The electronic permittivity of crystals of space group Fd-3m and the search for a target value

Which of 10 crystals of space group Fd-3m has an electronic permittivity of 5.336, within 0.100? To find out, the electronic permittivity is calculated with PBEsol in Quantum ESPRESSO for one candidate at a time.

The following table gives the minimum direct gap for each candidate. All values come from earlier calculations.

```
candidate  minimum direct gap (eV)
CsAlO2                        4.41
RbAlO2                        3.37
In2Ge2O7                      1.42
GeO2                          2.82
KAlO2                         2.93
Ge3N4                         2.13
Si3N4                         3.31
AlTlO2                        2.41
SiO2                          5.49
CO2                           4.01
```

For crystals of space group Fd-3m, earlier results indicate that the electronic permittivity is mostly lower where the minimum direct gap is larger. The choice of candidates follows this trend.

Our first calculation is for Ge3N4, and the result is 6.877.

Too high. Following the rule of thumb, we move to a larger minimum direct gap and calculate Si3N4 (3.31 eV), which gives 5.306.

This value lies within the tolerance of the target, so this crystal is the one we were looking for.